### Finding the strain along [110] under uniaxial stress that brings TiNbRu2 (P4/mmm) to a chosen Fermi velocity

At which strain along [110] under uniaxial stress does the Fermi velocity of TiNbRu2 (P4/mmm) reach 3.711 ×10⁵ m/s, within 0.004 ×10⁵ m/s? Calculations with r2SCAN in VASP answer this. Only the settings -2.25, -1.5, -0.75 and 0 % are available for calculation.

The search opens at 0 % with a result of 3.677 ×10⁵ m/s. No setting lies past the first one, and that first run gives a value that is too low. The search therefore turns to the remaining side and tries −0.75 %, which produces 3.709 ×10⁵ m/s. This one is within the tolerance, and the search finishes.